Which pressure gives LiNb2AlO6 (Pmm2) a density of 4.618 g/cm³, within 0.020 g/cm³? Runs with r2SCAN in VASP settle the question. Calculations are available only at the following settings: 0, 2, 4, 6 and 8 GPa.

A first run is made at 0 GPa. It gives 4.546 g/cm³.

The value so far is too low. Since pressure raises the density, the next run uses 4 GPa, which gives 4.704 g/cm³.

A straight line through the last two runs reaches the target at about 1.8 GPa. The nearest available setting, 2 GPa, gives 4.628 g/cm³.

With this value inside the tolerance, the search is complete after three runs.

All runs, in the order performed, are collected in the table below.

| pressure (GPa) | density (g/cm³) |
|---|---|
| 0 | 4.546 |
| 4 | 4.704 |
| 2 | 4.628 |